The question here is at which biaxial strain in the (010) plane the band gap of Ga4As3P (Pc) reaches 0.57 eV, within 0.03 eV. Calculations with PBEsol in VASP are used to answer it. Calculations can be run only at the following settings: 0, +1, +2 and +3 %.

The first run, at +2 %, gives 0.36 eV.

Since the result is too low and the direction is not known from a single run, we try +1 %. This gives 0.55 eV.

This is within the tolerance, so the search ends here after two runs.